### Finding the pressure that gives Y3GaN4 (P3m1) a chosen volume per atom

The aim is a volume per atom of 15.304 Å³ for Y3GaN4 (P3m1), within 0.100 Å³, and the setting to vary is the pressure. Each run is a PBE calculation in VASP. For this question I work with the settings 0, 4, 8 and 16 GPa only, because those are the ones at which a run can be done.

I begin at 16 GPa, which gives 14.502 Å³. The value so far is too low. Since pressure lowers the volume per atom, I move to 4 GPa, which gives 15.948 Å³.

Drawing a straight line through the last two results, I expect the target near 9.3 GPa. I take the closest available setting, 8 GPa, and get 15.316 Å³. The result lies within the tolerance of the target, so I am done after three runs.